**A search among crystals of the Cu3Au type that contain platinum for a given minimum optical phonon frequency**

The search covers 8 crystals of the Cu3Au type that contain platinum, with a minimum optical phonon frequency of 105.5 cm⁻¹, within 0.9 cm⁻¹, as the aim. One candidate at a time is calculated with PBE in SIESTA 5.4.2. The table below lists the volume per atom of every candidate, taken from earlier calculations.

```
candidate	volume per atom (Å³)
YPt3	17.55
Cu3Pt	12.90
LiPt3	14.54
Ag3Pt	17.23
MnPt3	15.19
CdPt3	16.51
Ni3Pt	12.21
ScPt3	16.04
```

Among crystals of the Cu3Au type that contain platinum, a larger volume per atom has mostly come with a lower minimum optical phonon frequency in earlier results, which guides the selection.

The first candidate is CdPt3, with a minimum optical phonon frequency of 108.0 cm⁻¹.

Since the result lies above the target, the next candidate should have a larger volume per atom. The choice is Ag3Pt (17.23 Å³), giving 106.1 cm⁻¹.

With this value inside the tolerance, the search is complete after two runs.